**Which of the films with (010) faces that contain selenium reaches a target ionisation energy**

This brief searches 9 films with (010) faces that contain selenium for one whose ionisation energy is 3.84 eV, to within 0.07 eV. Each candidate is calculated in turn with PBE, using VASP 6.6.1. For each candidate, the mean nearest-neighbour distance is already available from earlier calculations.

| candidate | crystal structure | film | mean nearest-neighbour distance (Å) |
|---|---|---|---|
| Sc2GeTe2Se2(010) | Imm2 | 8.7 Å | 2.68 |
| In2Sb2Te5Se(010) | Cm | 6.4 Å | 2.75 |
| Mg3Zn3Se5S(010) | Cm | 6.2 Å | 2.44 |
| InSb3Te4Se2(010) | Cm | 6.3 Å | 2.73 |
| Zn2Cd3TeSe4(010) | Cm | 4.3 Å | 2.51 |
| Ge2Sn2Te3Se(010) | Cm | 6.5 Å | 2.73 |
| TlAgSe(010) | Pnma | 4.7 Å | 2.73 |
| ZnCd3Te2Se2(010) | Cm | 6.6 Å | 2.61 |
| CsRbAu2Se2(010) | Amm2 | 3.6 Å | 2.79 |

Earlier results for films with (010) faces that contain selenium show that those with a larger mean nearest-neighbour distance mostly have a lower ionisation energy. This guides the choice of candidates.

1. For Ge2Sn2Te3Se(010), the first candidate, the calculated ionisation energy is 4.79 eV.
2. This is too high, so a crystal with a larger mean nearest-neighbour distance is tried next: CsRbAu2Se2(010), whose mean nearest-neighbour distance is 2.79 Å. It gives 3.82 eV.

The result is close enough to 3.84 eV, so this crystal is the one the search was looking for.